Which of the crystals that contain selenium has the wanted minimum direct gap?

This search goes through 9 crystals that contain selenium, calculating one minimum direct gap at a time with optB88-vdW in SIESTA, until one comes within 0.1 eV of 2.0 eV. The structures used here come from an earlier relaxation with r2SCAN, not with the method of the present calculations. The table below lists the mean atomic mass of each candidate, which is already known.

```
candidate           mean atomic mass (u)
Mg3Pb5SeS7 (R3m)                    88.3
Ba4Y2ScAlSe10 (Cm)                  88.3
ZnCd5Se6 (P3m1)                     91.8
Mg2Zn2SeS3 (P3m1)                   44.3
Ba4Y2ScGaSe10 (Cm)                  90.6
Zn3HgTe2Se2 (Pmm2)                 101.2
Ba4Y2ScInSe10 (Cm)                  93.1
Mg2Cd2HgTeSe4 (C2)                  91.8
Ga2TeSeS (Cc)                       75.6
```

In earlier results for crystals that contain selenium, the mean atomic mass and the minimum direct gap mostly move in opposite directions, so a higher mean atomic mass points to a smaller minimum direct gap. This guides the choice.

For Ba4Y2ScInSe10, the first candidate, the calculated minimum direct gap is 1.5 eV. That is too low. Moving to a lower mean atomic mass, we take Ga2TeSeS, whose mean atomic mass is 75.6 u. Its result is 1.9 eV. This crystal is the one we were looking for, so the search ends after two runs.